# The mean nearest-neighbour distance of PtRhRu2 (P3m1) as a function of strain along [1-100] under uniaxial stress

Using PBEsol in VASP 6.6.1, I searched for the strain along [1-100] under uniaxial stress that brings the mean nearest-neighbour distance of PtRhRu2 (P3m1) to 2.6240 Å, within 0.0020 Å. Runs can be done at -3.6, -2.4, -1.2 and 0 % and at no other setting.

I started at 0 %, which gave 2.6444 Å. At this point the result was too high. It is known that stretching a crystal usually moves its atoms apart, and that told me which side to search on. The next setting was -1.2 %, with a result of 2.6339 Å. The last two runs put the target at about -2.3 % on a straight line. At -2.4 %, the nearest available setting, I got 2.6236 Å. Since this lies within the tolerance, no further runs were needed. The search took three runs in total.